Searching crystals that contain molybdenum for a given shear modulus

Which of 10 crystals that contain molybdenum has a shear modulus of 102.3 GPa, within 3.0 GPa? This is answered by calculating the shear modulus of one candidate at a time, with PBEsol in the unnamed plane-wave code.

For each candidate, the formation energy is already known from previous calculations. These values are listed below.

| candidate | structure | formation energy (eV/atom) |
|---|---|---|
| ZrMo3CN3 | Amm2 | −0.5826 |
| TaWMoC2 | R3m | −0.1656 |
| WMo7N8 | P-6m2 | −0.5827 |
| Mo2SbAs | P-6m2 | −0.0261 |
| PtRhMo6 | Pm-3 | −0.0638 |
| AlCu2Mo | F-43m | 0.1861 |
| Mo6As5P | P-62m | −0.3649 |
| MoSiGe | Fdd2 | −0.3066 |
| Ti2RuMoN2 | Imm2 | −0.8778 |
| Ti2RuMo | Heusler | −0.3910 |

Among crystals that contain molybdenum, earlier results suggest that the shear modulus mostly falls as the formation energy rises. The search uses this to choose the next candidate. For the first candidate, Mo6As5P, the calculation gives 118.5 GPa. That is above the target. The next candidate therefore has a higher formation energy: MoSiGe, at −0.3066 eV/atom, which gives 100.6 GPa. The search stops here, since this crystal is the one that was looked for.